Setting the density of In6AsP5 (C222) through the biaxial strain in the (001) plane

For In6AsP5 (C222), the biaxial strain in the (001) plane is sought at which the density equals 4.85 g/cm³ within a tolerance of 0.01 g/cm³. The calculations use PBEsol in Quantum ESPRESSO. At settings other than 0, +1, +2 and +3 %, no runs could be done.

The search begins at +1 %, where the result is 4.89 g/cm³. The current result is too high, and stretching a crystal usually lowers its density. This fixes the side on which the next setting is chosen. At +2 % the calculation gives 4.85 g/cm³. The result therefore agrees with the target of 4.85 g/cm³ within the tolerance, and no further run is needed.